One of 10 crystals of space group Imm2 is wanted whose band gap is 0.290 eV within 0.050 eV. The band gap comes from PBEsol runs in GPAW 26.7.0, one crystal per run. The calculations use structures relaxed previously with r2SCAN.

The candidates and their known mean atomic mass:

| candidate | mean atomic mass (u) |
|---|---|
| Al2In3Sb5 | 100.72 |
| Ti2SeS | 51.69 |
| SiGeSn2O8 | 38.84 |
| Hf2SeS | 117.00 |
| AlIn2Sb2As | 95.84 |
| Zr2SeS | 73.37 |
| Al2GaSb2As | 73.69 |
| Al2InAsP2 | 50.94 |
| Mg2Zn3O5 | 32.47 |
| Al3SbAsP | 51.43 |

The mean atomic mass serves as a guide here, since earlier results for crystals of space group Imm2 show that a higher mean atomic mass mostly comes with a smaller band gap.

1. Starting with Al3SbAsP, the band gap comes out at 1.041 eV.
2. The value exceeds the target, so the next candidate has a higher mean atomic mass. Al2GaSb2As, at 73.69 u, gives 0.522 eV.
3. The result is above the target. We move to a higher mean atomic mass and take AlIn2Sb2As (95.84 u), which gives 0.000 eV.

The search stops here. To reach the target of 0.290 eV, the crystal should have a mean atomic mass between 73.69 u and 95.84 u. No untried candidate lies in this window. The nearest value came from Al2GaSb2As: 0.522 eV.